At which biaxial strain in the (001) plane does the strain normal to the plane of TiSiO4 (Cmmm) reach 0.65 %, within 0.10 %? Calculations with PBE in VASP answer this. Runs are available only at -2, -1, +1 and +2 %.

The first run, at +1 %, gives -0.54 %. It is known that a crystal that is stretched in a plane usually gets thinner across it. The value so far being too low, -2 % was chosen next and gave 1.25 %. A linear estimate from the last two results puts the target near -1.0 %. The closest setting is -1 %, which gives 0.59 %. This is within the tolerance. The search ends after three runs.

The following table gives every run described above, in order of execution.

| strain (%) | normal strain (%) |
|---|---|
| 1 | -0.54 |
| -2 | 1.25 |
| -1 | 0.59 |